The task is to find, among 10 single layers that contain selenium, a crystal whose electron affinity is 5.024 eV within 0.070 eV. Calculations with vdW-DF-cx in Quantum ESPRESSO 7.5 treat one candidate after another. Before these calculations, the crystal structures had been relaxed with PBE. The table lists the band gap of every candidate, taken from earlier calculations.

```
candidate  band gap (eV)
GeSe                1.17
Y2Se3               2.09
HfSeS               0.69
Ge2TeSe             0.99
HfSe2               0.65
BiSbTe2Se           0.71
ScSbTe2Se           0.96
Hf2SeS3             0.95
Ge4TeSe3            1.03
Ge4Te3Se            0.92
```

Previous work on single layers that contain selenium shows that their band gaps and electron affinities mostly move in opposite directions, which guides the selection.

The calculation for Ge4TeSe3, the first candidate, gives 3.507 eV.

This is too low, so a crystal with a smaller band gap is next: HfSe2, with 0.65 eV. It gives 5.045 eV.

With a value this close to the target of 5.024 eV, this crystal is the answer, found after two runs.